At which biaxial strain in the (0001) plane does the band gap of WMoSeS3 (P3m1) reach 1.21 eV, within 0.02 eV? We answer this with GLLB-SC calculations in GPAW. The structures were relaxed beforehand with PBE+D3(BJ). We can only run the calculations at -4.5, -3, -1.5 and 0 %.

We start at 0 %. The result is 1.02 eV.

The first run used an end setting and gave a value that was too low. Only settings on one side remain. The next is -1.5 %, which gives 1.21 eV. The value is close enough. The search ends after two runs.